The question here is at which share of Ga replaced by In the gap between filled and empty levels of AgGaS2 (I-42d) reaches 0.74 eV, within 0.01 eV. We answer it with PBEsol calculations in the unnamed code. You can choose from 0, 6.25, 10 and 25 %. Other settings cannot be run.

Our first setting is 10 %, which gives 0.85 eV. That is too high, and one run does not tell us which way to go, so we try 25 % next. It gives 0.74 eV. This is within the tolerance of the target, so the search stops here.